The question addressed here is what biaxial strain in the (010) plane gives LaGaO3 (Imma) a mean nearest-neighbour distance of 2.046 Å, allowing a deviation of 0.001 Å. It is answered by calculations with PBEsol in the unnamed plane-wave code. Runs can be carried out at -0.75, 0, +0.75 and +1.5 % and at no other settings.

The first run, at 0 %, gives 2.054 Å. So far the value is too high. It is known that stretching a crystal usually moves its atoms apart. The search therefore continues with -0.75 %, and the result is 2.046 Å. The result is within the tolerance, so no further runs are needed. The search required two runs in total.